Finding the biaxial strain in the (0001) plane that gives CaYMg4 (P-6m2) the wanted in-plane stress

For CaYMg4 (P-6m2), the in-plane stress should come to 1.2 GPa, within 0.1 GPa, and the task is to find the biaxial strain in the (0001) plane that does this. Calculations are made with PBEsol in Quantum ESPRESSO 7.5. The setup allows runs at -1.6, -0.8, +0.8 and +1.6 %, with no settings in between or beyond these.

The run at −0.8 % comes out at −0.7 GPa. The value so far is too low. Since more stretching needs more tensile stress, the next run moves to +1.6 %, which gives 1.2 GPa. The target of 1.2 GPa is now met within the tolerance, so the search ends after two runs.